### Target volume per atom of CsGaS2 (C2/c): determination of the share of S replaced by Te

At which share of S replaced by Te does the volume per atom of CsGaS2 (C2/c) reach 41.2 Å³, within 0.5 Å³? Calculations with PBE in GPAW 26.7.0 answer this. Settings other than 0, 25, 50, 75 and 100 % are not available.

The first run, at 100 %, gives 43.6 Å³. The first run used an extreme setting and gave a value that is too high, which leaves settings on one side only. The next is 50 %, giving 39.0 Å³. The last two runs, joined by a straight line, reach the target at about 74 %. The run at 75 %, the nearest setting, yields 41.5 Å³. The result is within the tolerance, so the search stops here, after three runs.